Which of 15 single layers comes to a minimum direct gap of 1.900 eV, within 0.100 eV, is found by calculating the candidates one after another with LAK in VASP. The starting point is the mean nearest-neighbour distance of each candidate, which earlier calculations have already supplied:

```
candidate	mean nearest-neighbour distance (Å)
Zr2TiSe3S3	2.54
GaS	2.36
BiI3	3.14
AlS	2.31
BiSbTe2Se	3.07
ScGe2SbS5	2.68
MoO3	1.76
MoTe2	2.75
SrBiSe2F	2.67
Bi2Se3	2.94
GeSeS	2.49
Bi2TeSeS	2.94
Sn2SeS3	2.61
InS	2.55
BN	1.45
```

For single layers, earlier results suggest a useful rule: where the mean nearest-neighbour distance is larger, the minimum direct gap is mostly smaller. This helps decide which candidate to try.

For ScGe2SbS5, tried first, the minimum direct gap is 1.152 eV. This is too low, so the next candidate should have a smaller mean nearest-neighbour distance: GaS, with 2.36 Å. It gives 3.110 eV. A linear estimate from the two latest results suggests a mean nearest-neighbour distance of roughly 2.56 Å. Among those not yet tried, InS is nearest, with 2.55 Å. Its result is 2.247 eV. A straight line through the last two results puts the target at a mean nearest-neighbour distance of about 2.63 Å. Of the candidates left, Sn2SeS3 comes nearest (2.61 Å), and it gives 1.830 eV. The value now falls within the accepted range around the target, so this is the crystal the search was after.